We search 9 crystals of the CsCl type for a minimum direct gap of 7.510 eV, within 0.100 eV. Each candidate needs its own calculation. These use G0W0@PBE in ABINIT 10.8.3. Structure relaxation was done separately, with PBE.

The table below lists the candidates with their known mean atomic mass.

| candidate | mean atomic mass (u) |
|---|---|
| RbF | 52 |
| CsI | 130 |
| CsBr | 106 |
| KCl | 37 |
| RbI | 106 |
| CsH | 67 |
| RbCl | 60 |
| CsCl | 84 |
| KI | 83 |

For crystals of the CsCl type, earlier results link two properties. A higher mean atomic mass mostly comes with a smaller minimum direct gap. We pick candidates with this in mind. First comes KCl. The calculated minimum direct gap is 7.848 eV. This is too high. So we pick a crystal with a higher mean atomic mass: RbF, with 52 u. It gives 9.141 eV. Against the rule of thumb, RbF moved the result away from the target. So the mean atomic mass does not explain everything. The search continues. We are above the target. Next is CsCl, with a higher mean atomic mass of 84 u. Its result is 7.482 eV. The tolerance is met. We have found the crystal we were looking for.